# Biaxial strain in the (111) plane needed for a chosen band gap in ZnS (zinc blende)

Question: at which biaxial strain in the (111) plane does the band gap of ZnS (zinc blende) reach 2.69 eV, within 0.01 eV? We answer this with HSE06 calculations in PySCF. Structure relaxation was done separately, with PBE. The list of possible settings is fixed: -2, -1, 0, +1 and +2 %. Runs at other settings are not possible.

We start at +1 %. The result is 2.81 eV. This is too high. One run does not show which way to go, so we try −1 % next. It gives 2.96 eV.

A straight line through the last two points hits the target near +2.6 %. Running at +2 %, the closest setting, gives 2.69 eV. This value is close enough to the target of 2.69 eV. The search took three runs.

All runs from this page are collected here. They appear in the order they were made.

| strain (%) | band gap (eV) |
|---|---|
| 1 | 2.81 |
| −1 | 2.96 |
| 2 | 2.69 |